The question taken up next concerns Zn2SiSnO6 (R3): which share of Zn replaced by Mg gives it a lattice parameter a of 5.0895 Å, to within 0.0020 Å? It is settled by calculations with MACE-MPA-0+D3(BJ) in MACE. Calculations are available at 0, 25, 50, 75 and 100 % and at no other settings.

A first calculation is made at 25 % and returns 5.0967 Å. With only one value, and that one above the target, the direction of the next step is not yet known. A run at 75 % is therefore added, giving 5.0720 Å. A linear estimate from the last two results puts the target near 40 %. The closest setting that can be used is 50 %, where the result is 5.0881 Å. That is close enough to the target of 5.0895 Å, so no further run is needed.